**Screening of crystals of space group I4/mmm that contain nickel for a target mean nearest-neighbour distance**

The question is which of 14 crystals of space group I4/mmm that contain nickel has a mean nearest-neighbour distance of 2.432 Å, within 0.008 Å. The mean nearest-neighbour distance is calculated for one candidate at a time with PBEsol in the unnamed plane-wave code.

The mean atomic mass of each candidate is already known and is listed in the following table.

```
candidate    mean atomic mass (u)
AlNi2                       48.12
Fe2CoNi2                    57.60
NiAgRh2                     93.10
Fe3Ni4Pt                    74.67
NiSi2                       38.29
Ni4CuSn2Sb                  82.19
Al2NiPt                     76.93
Ni3PtSi4Ge4                 64.50
Al2CoNi5                    50.80
V7Ni                        51.91
KNi2Se2                     62.89
NiIr2Si6                    67.96
NiAgRu2                     92.18
LaNi2P2                     63.65
```

Among crystals of space group I4/mmm that contain nickel, a higher mean atomic mass has mostly gone with a larger mean nearest-neighbour distance in earlier results, and the choice is made accordingly. NiAgRh2 is calculated first and gives 2.648 Å. This is too high, so a crystal with a lower mean atomic mass is taken next: V7Ni, with a mean atomic mass of 51.91 u. It gives 2.513 Å. Since the value is too high, the search moves to a lower mean atomic mass and takes NiSi2 (38.29 u), which yields 2.315 Å. A straight line through the two latest results reaches the target at a mean atomic mass near 46.34 u. With 48.12 u, AlNi2 is the nearest remaining candidate and gives 2.430 Å. With this result the search among the crystals is complete, after four runs.